In this section I try to find which of 8 crystals that contain selenium has a minimum direct gap of 0.767 eV to within 0.040 eV, calculating the minimum direct gap of one candidate after another with PBE in FLEUR. For the structures, I used geometries that had been relaxed earlier with PBEsol.

The mean atomic mass of every candidate is already known and is listed in the table below.

| candidate | structure | mean atomic mass (u) |
|---|---|---|
| Zn2SeS | P3m1 | 60 |
| Cd4TeSe3 | P3m1 | 102 |
| CdPb2SeS2 | P-3m1 | 112 |
| LaCuSeO | P4/nmm | 74 |
| NaAsTeSe | R3m | 76 |
| Cd4SeS3 | Pm | 78 |
| Pb3TeSeS | P3m1 | 143 |
| Mg3ZnSe4 | R-3m | 57 |

Among crystals that contain selenium, previous results suggest that when the mean atomic mass is higher, the minimum direct gap is mostly smaller, so this relation was used to select candidates.

The first calculation was done for LaCuSeO, and the result is 1.479 eV. As this is too high, a crystal with a higher mean atomic mass was needed, so CdPb2SeS2 (mean atomic mass of 112 u) came next and gave 0.757 eV. As this falls within the allowed deviation from 0.767 eV, this crystal is the one that was sought, and the search stopped here.